**Crystals that contain tungsten screened for a target bulk modulus**

The goal is a bulk modulus of 209.9 GPa, within 7.0 GPa, and the candidates are 10 crystals that contain tungsten. Calculations with PBEsol in VASP are done for one candidate at a time.

Previous calculations provide the volume per atom for all candidates, summarised here.

```
candidate            volume per atom (Å³)
WSe3 (ReO3 type)                     29.2
Ti2Al5W (P4/mmm)                     15.4
Ta2WMo3 (P4/mmm)                     16.1
VWSi (half-Heusler)                  16.7
TaWMoP3 (P3m1)                       14.6
TiRu6W (P4/mmm)                      13.9
W3SiC4 (P-43m)                       12.1
WMoB2 (I-4m2)                        10.2
Ti3Al2W (P4/mmm)                     15.8
HfWB (P3m1)                          14.4
```

Since earlier results for crystals that contain tungsten mostly pair a larger volume per atom with a lower bulk modulus, the volume per atom of each candidate serves as a guide to its bulk modulus.

1. The first candidate is WSe3, and its bulk modulus comes out at 83.9 GPa.
2. The result is below the target. We therefore move to a crystal with a smaller volume per atom, namely Ta2WMo3 (16.1 Å³), which gives 265.3 GPa.
3. This is too high, so the next candidate has a larger volume per atom: VWSi, whose volume per atom is 16.7 Å³. It gives 164.3 GPa.

The search stops here. Based on the results collected and the rule used for the search, the crystal we are looking for should have a volume per atom between 16.1 Å³ and 16.7 Å³, but no candidate that has not yet been tried lies in that interval. The nearest value found was 164.3 GPa, for VWSi.